Which of these 12 crystals that contain selenium has a minimum direct gap of 0.66 eV, within 0.04 eV? We calculate the minimum direct gap one candidate at a time with HSE06@PBE in GPAW. All geometries come from an earlier relaxation with r2SCAN+D3(BJ). The mean atomic mass is already known for every candidate and is listed below.

```json
[
  {"candidate": "MoSeS", "structure": "C2/m", "mean atomic mass (u)": 69},
  {"candidate": "GeAsSe", "structure": "Pnna", "mean atomic mass (u)": 76},
  {"candidate": "Ga8Se7S", "structure": "Pm", "mean atomic mass (u)": 71},
  {"candidate": "W2Te2SeS", "structure": "P3m1", "mean atomic mass (u)": 122},
  {"candidate": "HSe", "structure": "P4_12_12", "mean atomic mass (u)": 40},
  {"candidate": "Sn4TeSe4S3", "structure": "P3m1", "mean atomic mass (u)": 85},
  {"candidate": "Zr2Hf3Se7S3", "structure": "P3m1", "mean atomic mass (u)": 91},
  {"candidate": "Ga2In2SeS3", "structure": "Cm", "mean atomic mass (u)": 68},
  {"candidate": "Ga2SeS", "structure": "C2/m", "mean atomic mass (u)": 63},
  {"candidate": "ZrSnSe2S2", "structure": "P3m1", "mean atomic mass (u)": 72},
  {"candidate": "In2TeSe", "structure": "P6_3mc", "mean atomic mass (u)": 109},
  {"candidate": "W2TeSe2S", "structure": "Cm", "mean atomic mass (u)": 114}
]
```

Earlier results for crystals that contain selenium show that those with a higher mean atomic mass mostly have a smaller minimum direct gap. We use this to guide the choice. First up is Ga8Se7S, with a minimum direct gap of 1.78 eV. Too high. Going to a higher mean atomic mass, we tried In2TeSe (109 u) and got 0.68 eV. This crystal meets the target of 0.66 eV, which completes the search.